The search covers 10 crystals of space group Pm, and ends when a candidate with a formation energy of -0.44 eV/atom, within 0.04 eV/atom, is found. Each PBE+D3(BJ) calculation is done in GPAW 26.7.0.

Each candidate's mean atomic mass is available beforehand and is given in the table.

```
candidate,mean atomic mass (u)
Sb4TeSe3S2,91.57
Hf4TeSe6S,112.29
W2Mo2TeSe4S3,91.60
SiSnTe2S2,77.69
Bi3SbTe6,151.43
ReMoS4,68.40
Mo4TeSe6S,84.77
ZrTiSe2S2,60.19
W2Te3Se,138.24
NbW3Te4Se2S2,114.74
```

In earlier results for crystals of space group Pm, those with a higher mean atomic mass have mostly had a higher formation energy. This trend, which holds for crystals of space group Pm, is used to guide the choice.

The first candidate is W2Mo2TeSe4S3, with a formation energy of -0.70 eV/atom.

Since this lies below the target, the next candidate is NbW3Te4Se2S2, with a higher mean atomic mass of 114.74 u. It gives -0.46 eV/atom.

The search is complete after two runs, as this is the crystal sought.